# Tuning the mean nearest-neighbour distance of ZrC (rock salt) by strain along [001] under uniaxial stress

The strain along [001] under uniaxial stress is sought at which the mean nearest-neighbour distance of ZrC (rock salt) comes to 2.348 Å, to within 0.001 Å. Runs use PBE with Quantum ESPRESSO 7.5. Calculations are available only at 0, +1.5, +3 and +4.5 %.

A first calculation at 0 % yields 2.354 Å. A value above the target at the end of the range leaves only one direction open. The run with +3 % comes next and gives 2.342 Å.

By linear estimate from the last two runs, the target lies near +1.5 %. The run at +1.5 %, the closest setting available, gives 2.348 Å. This is within the tolerance of the target, and the search ends after three runs.